Tuning the mean nearest-neighbour distance of ScAl (CsCl type) by biaxial strain in the (001) plane

Question: at which biaxial strain in the (001) plane does the mean nearest-neighbour distance of ScAl (CsCl type) reach 2.9104 Å, within 0.0010 Å? Answered by calculations with PBEsol in Quantum ESPRESSO. The admissible settings are -2.4, -1.2, 0, +1.2 and +2.4 %, and no others.

First result, at 0 %, is 2.8941 Å.
The value so far is too low. Since stretching a crystal usually moves its atoms apart, the next setting is +1.2 %, on the side this indicates. It gives 2.9012 Å.
The last two runs, joined by a straight line, put the target near +2.8 %. Run at +2.4 %, the closest available: 2.9111 Å.
That meets the target of 2.9104 Å within the tolerance, so no further run is needed.